### Finding the biaxial strain in the (001) plane that gives HfNb2WN4 (Pmm2) the wanted mean nearest-neighbour distance

The question was at which biaxial strain in the (001) plane the mean nearest-neighbour distance of HfNb2WN4 (Pmm2) comes to 2.1794 Å, within 0.0004 Å. I answered it by calculations with PBEsol in VASP. The calculations can only be carried out at 0, +0.5, +1 and +1.5 %, so the answer is limited to these settings.

The calculation at 0 %, the first of the series, gave 2.1704 Å. With the result too low, I relied on the fact that stretching a crystal usually moves its atoms apart. That points towards +0.5 %, which gave 2.1738 Å.

Drawing a straight line through the last two results, one arrives at about +1.32 %. The closest setting available is +1.5 %, and it gave 2.1794 Å. As this is within the tolerance, no further runs were needed. The search took three runs in total.